Computational search for a given volume per atom in crystals of three elements

The volume per atom of 11 crystals of three elements is computed candidate by candidate at the PBEsol level in VASP until a value of 11.140 Å³ within 0.400 Å³ is obtained.

Known values of the mean atomic mass are given for all candidates in the following table.

| candidate | mean atomic mass (u) |
|---|---|
| Mg2SnO4 (spinel) | 33.05 |
| CrTlS2 (R-3m) | 80.12 |
| LiGdO2 (I4_1/amd) | 49.05 |
| ZnCo2Sn (P4/mmm) | 75.49 |
| In4CoCu3 (P3m1) | 88.61 |
| BaCuF4 (Cmc2_1) | 46.14 |
| NbVC (P4/nmm) | 51.95 |
| Zr2GaC (P6_3/mmc) | 66.05 |
| Co8Si7Ge (R3) | 46.29 |
| ZnCd2Pt (P4/mmm) | 121.32 |
| Tl2SnBr6 (Fm-3m) | 111.88 |

Candidates are selected on the basis that, for crystals of three elements, earlier results mostly link a higher mean atomic mass with a larger volume per atom. CrTlS2 is calculated first and gives 20.962 Å³. The value exceeds the target, so a candidate with a lower mean atomic mass is chosen. For Mg2SnO4 (33.05 u), 11.280 Å³ is obtained. This result is within the tolerance, so this crystal was identified as the one sought.